Target band gap on the k-point mesh in crystals that contain iron: candidate search

Search among 12 crystals that contain iron for a band gap on the k-point mesh of 1.40 eV, within 0.10 eV. Method: PBE+U in VASP 6.6.1, one candidate per run. Gaps under 0.1 eV are given as zero.

Formation energy from earlier calculations, by candidate:

| candidate | structure | formation energy (eV/atom) |
|---|---|---|
| FeAg2F5 | I4_1/amd | -1.85 |
| KFePtF5 | Imma | -2.27 |
| EuTi4Fe8 | I4/mmm | -0.10 |
| BaYFe4O7 | P1 | -2.26 |
| Mg2Nb2FeO8 | C2/c | -2.86 |
| Na4FeCu3F12 | Amm2 | -2.38 |
| La4Fe2Os4O19 | I222 | -2.38 |
| InFeO2 | Fddd | -1.26 |
| Rb2NaFeF6 | Fm-3m | -2.97 |
| Zn3CrFe8O16 | C222 | -1.74 |
| EuGa2Fe6Ge4 | P6/mmm | -0.22 |
| CaFeF4 | I4/mcm | -3.38 |

Earlier results for crystals that contain iron show that those with a higher formation energy mostly have a smaller band gap on the k-point mesh. This guides the choice of candidates.

The search begins with CaFeF4, which gives 3.57 eV. Too high. Next is FeAg2F5, with the higher formation energy of -1.85 eV/atom, giving 1.44 eV. This crystal is the one sought. Search complete.